Which of 15 crystals of two elements has a transverse speed of sound of 3.5 km/s, within 0.1 km/s? The transverse speed of sound is calculated with PET-MAD-S 1.6 in UPET, one candidate at a time. For each candidate, the mean atomic mass is already available:

```
candidate            mean atomic mass (u)
CaPd2 (cubic Laves)                 84.31
Ge5Pb (P2_1)                        95.06
Ta7Ir (Pm-3)                       182.36
W4Mo3 (Fmm2)                       146.17
YAl3 (Cu3Au type)                   42.46
Al7Mo (Pm-3)                        35.60
TiP (rock salt)                     39.42
Si7C5 (Cm)                          21.39
GaRu (CsCl type)                    85.40
OsAs2 (Pnnm)                       113.36
CdS2 (Pa-3)                         58.84
Nb8Au (I4/mmm)                     104.47
Si7Pb (I-42m)                       50.47
WMo (R-3m)                         139.90
VPd2 (Immm)                         87.93
```

Among crystals of two elements, a higher mean atomic mass mostly goes with a lower transverse speed of sound, according to earlier results. The search uses this as a guide. The first candidate is YAl3. Its transverse speed of sound comes out as 4.0 km/s. Too high. The search moves to a higher mean atomic mass and takes CdS2 (58.84 u). Its result is 2.4 km/s. A straight line through the last two results puts the target at a mean atomic mass of about 47.58 u. Of the remaining candidates, Si7Pb comes nearest, with 50.47 u, and gives 3.5 km/s. That settles it: this is the crystal that was looked for.